Effect of biaxial strain in the (001) plane on the volume per atom of NiPdSiGe (P2_1/m)

This section determines, by PBE calculations in the unnamed plane-wave code, the biaxial strain in the (001) plane for which the volume per atom of NiPdSiGe (P2_1/m) is 14.97 Å³, within 0.02 Å³. The setting can take only the values 0, +1.5, +3 and +4.5 %, and no others are available for calculation.

Starting at 0 %, the calculation gives 14.47 Å³.

At this stage the result was too low. It is known that stretching a crystal usually gives it more volume. Accordingly, the search moved to +1.5 %, where the calculated value was 14.65 Å³.

A straight line through the last two runs reaches the target at about +4.2 %. The nearest available setting, +4.5 %, gives 14.96 Å³.

As this is within the tolerance of the target value, no further runs were made. The search required three runs.